# Finding the share of As replaced by P that gives GaAlAs2 (Pmc2_1) a target lattice parameter c

Target: a lattice parameter c of 6.60 Å for GaAlAs2 (Pmc2_1), to within 0.01 Å, by varying the share of As replaced by P. Calculations were done with WC in SIESTA. Calculations can only be run at the following settings: 0, 25, 50, 75 and 100 %.

A first calculation at 50 % yields 6.49 Å. The value lies below the target, so a second point at 100 % was calculated to fix the direction. It gives 6.37 Å.

From the last two runs, a linear estimate gives roughly 4 %. The run at 0 %, the closest available, yields 6.62 Å. The target is enclosed by 0 % and 50 %. A run at 25 %, between them, yields 6.56 Å. The target of 6.60 Å is bracketed by 0 % and 25 %, which sit next to each other among the settings. Neither result is within the tolerance. 0 % is the nearer, at 6.62 Å, and a straight line between the two reaches the target at about 8 %.

The runs described above are listed below in the order in which they were carried out.

<table>
<tr><th>share replaced (%)</th><th>c (Å)</th></tr>
<tr><td>50</td><td>6.49</td></tr>
<tr><td>100</td><td>6.37</td></tr>
<tr><td>0</td><td>6.62</td></tr>
<tr><td>25</td><td>6.56</td></tr>
</table>